The lattice parameter c of Ta2Nb3N5 (C2/m) is to be brought to 7.530 Å, within 0.010 Å, by a suitable choice of pressure. The calculations use SevenNet-l3i5 in SevenNet. Only the settings 0, 4, 8, 12 and 16 GPa are available for runs.

The result of the first run, at 8 GPa, is 7.618 Å. Here the value is too high, and pressure usually shortens the lattice parameters. This points to 12 GPa as the next setting, which yields 7.574 Å. A linear estimate from the last two results places the target near 16.0 GPa, so the next run is at 16 GPa, the closest setting. It gives 7.530 Å. This is within the tolerance of the target, so the search ends after three runs.